Search over 15 crystals of two elements for a density of 6.781 g/cm³, within 0.400 g/cm³. One PBE calculation per candidate, run in VASP. Candidates with their known mean atomic mass:

```
candidate         mean atomic mass (u)
IrO (NiAs type)                 104.11
PTe3 (P4/mmm)                   103.44
Te2Br3 (P-3m1)                   98.98
TlB (wurtzite)                  107.59
Mo3Si4 (I-43m)                   57.17
MoH3 (ReO3 type)                 24.74
CoPb (CsCl type)                133.07
LiCl (CsCl type)                 21.20
TiGe4 (Im-3m)                    67.68
AlN (P4/nmm)                     20.49
Bi2Te5 (R-3m)                   150.85
LiCl (P2_1/c)                    21.20
Zn4O (P3m1)                      55.50
KI6 (P6/mmm)                    114.36
CeTe2 (P4/nmm)                  131.77
```

Among crystals of two elements, a higher mean atomic mass has mostly gone with a higher density in earlier results. The search uses this to pick candidates.

The search starts at TiGe4, which gives a density of 5.455 g/cm³.

To bring the value up, Te2Br3 is chosen for its higher mean atomic mass (98.98 u). Result: 4.496 g/cm³.

The rule of thumb fails for Te2Br3: its result moved away from the target. So mean atomic mass is not the only factor. The search goes on. To bring the value up, CeTe2 is chosen for its higher mean atomic mass (131.77 u). Result: 7.046 g/cm³.

This crystal is the one that was looked for, and the search ends.